A worked example: biaxial strain in the (11-20) plane and the minimum direct gap of GaAlN2 (P3m1)

For GaAlN2 (P3m1), we look for the biaxial strain in the (11-20) plane that gives a minimum direct gap of 2.636 eV (within 0.020 eV). Calculations with PBEsol in Quantum ESPRESSO will tell us. Our choice is limited to -1, 0, +1 and +2 %. Any other setting is outside what we can compute.

Our starting point is 0 %. There the value is 2.814 eV. Too high. We need a second point to see which way the value moves. At +2 % it is 2.438 eV.

Draw a straight line through the last two runs. It reaches the target at about +0.9 %. The nearest available setting is +1 %. It gives 2.630 eV. That meets the tolerance. No further runs are needed.